In this example we search for a value of the share of Ge replaced by Si. At that value, the mean nearest-neighbour distance of Ge3N4 (P31c) should be 1.740 Å, give or take 0.004 Å. We use PET-OMat-S in UPET 0.3.1 for every run. Keep in mind that only a few settings are available. They are 0, 66.7, 75 and 100 %.

The first run is at 66.7 %. It gives 1.756 Å. This value is too high. One run does not tell us which way to go. So we make a second run at 0 %, which gives 1.851 Å.

Let us use a straight line through the last two results. It suggests about 77.9 %. The closest setting we can run is 75 %. The result there is 1.751 Å. The direction was correct, but the step was too small. So we try 100 %. The result is 1.740 Å. That is what we wanted. The target of 1.740 Å is reached within the tolerance, and the search ends after four runs.